Looking among 15 crystals that contain ruthenium for a mean nearest-neighbour distance of 2.368 Å within 0.030 Å. Mean nearest-neighbour distance is calculated for one candidate at a time, with PBEsol in VASP.

Mean atomic mass is known for all candidates and listed here:

| candidate | structure | mean atomic mass (u) |
|---|---|---|
| Ru2SiP | Pmc2_1 | 65 |
| KCeRu2O6 | P4/mmm | 48 |
| Hf3Co2RuB3 | Amm2 | 87 |
| Ru2P3 | P6_3/mmc | 59 |
| TiCo2RuSi8 | P4/mmm | 41 |
| RuOs3Si4 | Im-3m | 98 |
| KScRu2O6 | P4/mmm | 38 |
| Be2PtRu | P4/mmm | 79 |
| PtRu | P4/mmm | 148 |
| TiRuO4 | Cmmm | 35 |
| AgPt2Ru | P3m1 | 150 |
| RuWP2 | Pmn2_1 | 87 |
| NbAlRu | Amm2 | 74 |
| NiCu2Ru3Mo2 | C222 | 85 |
| NiPtRu2Ge4 | Pm | 93 |

The choice is guided by earlier results for crystals that contain ruthenium: where the mean atomic mass is higher, the mean nearest-neighbour distance is mostly larger.

Start with KCeRu2O6. Its mean nearest-neighbour distance is 2.086 Å.

The result is too low, so NiPtRu2Ge4 follows, its mean atomic mass higher at 93 u. Result 2.430 Å.

The last two results, joined by a straight line, reach the target at a mean atomic mass of approximately 85 u. The next candidate is therefore NiCu2Ru3Mo2 (85 u), giving 2.583 Å.

The result for NiCu2Ru3Mo2 goes the wrong way. Mean atomic mass does not decide everything. Search goes on. To bring the result down, Ru2P3 was tried, having a lower mean atomic mass of 59 u. It gives 2.352 Å.

This crystal meets the target of 2.368 Å within tolerance. Search ends.